# Finding a wanted maximum zone-centre phonon frequency without LO shift among crystals of space group F-43m

Among 13 crystals of space group F-43m, one with a maximum zone-centre phonon frequency without LO shift of 234.80 cm⁻¹ is sought. The tolerance is 10.00 cm⁻¹. Candidates are calculated one after the other with PBE in GPAW 26.7.0.

For each candidate, the mean nearest-neighbour distance is known from previous calculations. The table collects these values.

```
candidate  mean nearest-neighbour distance (Å)
Mg2AgGe                                 2.9402
Al5CuS8                                 2.3244
YZnAlPd                                 2.8740
K2InTl                                  3.5335
Li2GaPt                                 2.6351
ZnFeCoSi                                2.5053
Li2InTl                                 3.0274
Mg2CuGe                                 2.8409
KClO4                                   1.7630
NbMnAlCo                                2.5756
TaAlWMo                                 2.7632
ScZnAlPd                                2.7677
Na2InTl                                 3.2633
```

Earlier results cover crystals of space group F-43m. In them, a lower maximum zone-centre phonon frequency without LO shift usually accompanies a larger mean nearest-neighbour distance. That trend guides which candidate comes next.

1. First candidate: TaAlWMo. The calculation gives 310.48 cm⁻¹.
2. This lies above the target. The search moves to a larger mean nearest-neighbour distance. The candidate is Mg2AgGe (2.9402 Å), and it gives 233.32 cm⁻¹.

This is the crystal sought. The search is complete.